We look for the strain along [100] under uniaxial stress at which ReMoO6 (P4/mmm) has a mean nearest-neighbour distance of 1.8717 Å. A result within 0.0007 Å of this counts as a match. All runs use PBEsol in the unnamed plane-wave code. The settings available to us are limited to -2, -1, 0, +1 and +2 %, so the search has to stay within these values.

As a starting point we choose −2 %, and the calculation gives 1.8563 Å. Let us use what we know from physics. The current value is too low, and stretching a crystal usually moves its atoms apart. That points us toward −1 %, and the calculation gives 1.8633 Å. The last two runs define a straight line, and that line reaches the target near +0.2 %. The closest setting on offer is 0 %. It gives 1.8696 Å. The value moved toward the target without reaching it. The next run goes further, to +1 %, and gives 1.8733 Å. The search stops here with no match. A straight line between the results for 0 % and +1 % reaches 1.8717 Å at about +0.6 %, but those two neighbouring settings are the nearest we can use, and neither result is within the tolerance. The closer one is +1 %, at 1.8733 Å.